Dependence of the lattice parameter c of PtSn (NiAs type) on the pressure

For PtSn (NiAs type), the pressure is varied until the calculated lattice parameter c equals 5.4092 Å within 0.0020 Å. All runs use PBEsol in VASP. Calculations are available only at the settings 0, 2, 4 and 6 GPa.

The first run, at 0 GPa, gives 5.4409 Å.

The value so far is too high. Since pressure usually shortens the lattice parameters, the next run used 2 GPa, which gave 5.4248 Å.

From the last two runs, a linear estimate puts the target at roughly 3.9 GPa. At 4 GPa, the nearest setting available, the result is 5.4092 Å.

This meets the target of 5.4092 Å within the tolerance, and the search concludes after three runs.